At which pressure does CuO (P4_2/mmc) have a lattice parameter c of 5.1556 Å? A deviation of up to 0.0006 Å is accepted. The search uses PBE calculations run in Quantum ESPRESSO 7.5. Runs are possible only at the following settings: 0, 2, 4, 6 and 8 GPa.

The search starts at 0 GPa. The result is 5.1598 Å. The current value is too high. It is known that pressure usually shortens the lattice parameters. The next setting is chosen on that basis. The run uses 4 GPa. It gives 5.1526 Å. A linear estimate from the last two runs gives about 2.3 GPa. The closest setting available is 2 GPa. The run there gives 5.1559 Å. This value is within the tolerance around the target of 5.1556 Å. The search is complete after three runs.

All runs from this protocol are collected in the following table. They appear in the order of execution.

```
pressure (GPa)   c (Å)
0               5.1598
4               5.1526
2               5.1559
```